This search looked for the strain along [001] under uniaxial stress that gave LaPdRuSn2 (I-4m2) a uniaxial stress of -1.089 GPa, within 0.100 GPa. The uniaxial stress was calculated with PBEsol, using VASP 6.6.1. We were able to run the calculations at -1.6, -0.8, +0.8 and +1.6 % and at no other settings.

I started at +1.6 %, which gave 1.444 GPa. At this point the value was too high. From physics, more stretching needs more tensile stress. Following this, -0.8 % was run next and gave -0.594 GPa. From a straight line through the two most recent runs, the target lay at about -1.38 %. The next run was made at -1.6 %, the nearest available setting, and gave -1.081 GPa. As this was close enough to -1.089 GPa, the search was finished.